The task is to find the biaxial strain in the (0001) plane at which the band gap of ZrSiO4 (P6_3mc) reaches 5.362 eV, within 0.010 eV. We answer this with PBEsol calculations in SIESTA. You can pick from 0, +1, +2 and +3 %, and no other settings are possible for the runs.

Starting at +3 %, we obtain 5.205 eV. The first run used the setting at one end of the range, and its result was too low. That leaves only the settings on one side, so the next run uses +1 %, which gives 5.364 eV. This value is close enough to the target, and we stop after two runs. Between the runs, an interpolation puts exactly 5.362 eV at roughly +1.03 %.